On the share of Ga replaced by Ge needed for a given maximum gap near the Fermi level in Ga2O3 (C2/m)

Calculations with PBEsol in GPAW 26.7.0 are used to find at which share of Ga replaced by Ge the maximum gap near the Fermi level of Ga2O3 (C2/m) comes to 1.421 eV, within 0.050 eV. Prior to the calculations, PBE was used to relax the crystal structures. Runs could be performed at 0, 8.33, 12.5 and 25 % and at no other settings.

To begin with, a run at 8.33 % gives 1.593 eV.

Since the value is too high and a single run gives no direction, a second one follows at 25 %, yielding 0.846 eV.

Drawing a straight line through the last two results puts the target near 12.2 %, so the next run is at 12.5 %, the closest setting available. It gives 1.455 eV.

Since this is within the tolerance of the target value, the search was complete after three runs.

The runs described above are collected in the table below, in the order in which they were carried out.

| share replaced (%) | max. gap near the Fermi level (eV) |
|---|---|
| 8.33 | 1.593 |
| 25 | 0.846 |
| 12.5 | 1.455 |